**Matching a wanted band gap within crystals of space group Pnnm**

We have 12 crystals of space group Pnnm and want one whose band gap is 3.360 eV, give or take 0.100 eV. The band gap is calculated with revPBE in FLEUR MaX-R8.1, one candidate at a time. All geometries come from an earlier relaxation with PBEsol. For guidance we have the mean atomic mass of all candidates, as follows:

| candidate | mean atomic mass (u) |
|---|---|
| CuAuSn2 | 124.5 |
| RuP2 | 54.3 |
| FeSb2 | 99.8 |
| CaCl2 | 37.0 |
| CoSb2 | 100.8 |
| CdCl2 | 61.1 |
| OsAs2 | 113.4 |
| LiAgS2 | 44.7 |
| RuAs2 | 83.6 |
| FeAs2 | 68.6 |
| ZnCl2 | 45.4 |
| CrSb2 | 98.5 |

Among crystals of space group Pnnm, a higher mean atomic mass has mostly gone with a smaller band gap in earlier results, so that is our guide here. We began with CoSb2, whose band gap comes out at 0.000 eV. The result is below the target, so the next pick has a lower mean atomic mass. That is ZnCl2, with 45.4 u, and it gives 3.413 eV. That matches the target of 3.360 eV, so this crystal is our answer and the search is done.